Looking among 10 crystals with the cubic Laves structure for an elastic constant C12 of 150.71 GPa within 6.00 GPa. Elastic constant C12 is calculated for one candidate at a time, with PET-OMat-S in UPET 0.3.1. From earlier calculations, the candidates have the following volumes per atom.

```
candidate	volume per atom (Å³)
RbBi2	38.008
ThMg2	26.061
Li2Pb	21.309
Co2W	12.004
BaAl2	25.954
SrAl2	23.684
NbMo2	17.287
TaCo2	12.630
YPt2	18.927
NbCo2	12.646
```

In earlier results for crystals with the cubic Laves structure, the elastic constant C12 is mostly lower when the volume per atom is larger. This is used to pick candidates.

Run 1 is RbBi2, with elastic constant C12 at 22.62 GPa. The value lies below the target, and a candidate with a smaller volume per atom is taken: SrAl2 (23.684 Å³), which gives 22.22 GPa. With SrAl2 the result moved away from the target. So volume per atom is not all that counts, and the search continues. Since the value was too low, TaCo2 was calculated next, its volume per atom of 12.630 Å³ being smaller. The result was 149.22 GPa. It is within tolerance, so this is the crystal sought.